Problem: find the share of Mg replaced by Zn for which the band gap of Mg2SeS (I-42d) is 1.511 eV, within 0.060 eV. Method: calculations with PBEsol+D3(BJ), carried out in GPAW. Before these calculations, the structures had been relaxed with r2SCAN. The available settings are 0, 25, 50, 75 and 100 %, and no other values can be run.

The search begins with a run at 75 %, which gives 1.828 eV. The value is above the target. With only one run, the direction is not yet known, so we try 25 % as well and obtain 2.462 eV. From a straight line through the two latest points, the target should be near 100 %. At 100 %, the nearest possible setting, we get 1.551 eV. The run at 100 % gives 1.551 eV, within the allowed range around 1.511 eV. So the answer is 100 %, found in three runs.

The runs described so far are summarised in the following table, in the order they were made.

| share replaced (%) | band gap (eV) |
|---|---|
| 75 | 1.828 |
| 25 | 2.462 |
| 100 | 1.551 |